My aim was to find the strain along [001] under uniaxial stress for which the mean nearest-neighbour distance of VMo4Si10 (I4/mmm) comes to 2.5628 Å with an accuracy of 0.0020 Å. I did this with PET-OMAD-S in UPET. The settings available to me were -1.6, -0.8, 0, +0.8 and +1.6 %, and no others.

At +1.6 %, where I began, the value came out as 2.5785 Å. The value so far was too high. Since stretching a crystal usually moves its atoms apart, I moved to +0.8 %, which gave 2.5716 Å.

A linear estimate from the last two runs put the target at about −0.22 %. I could not use that value exactly, so I ran 0 % instead and obtained 2.5626 Å. That is close enough to the target of 2.5628 Å, and the search ended after three runs.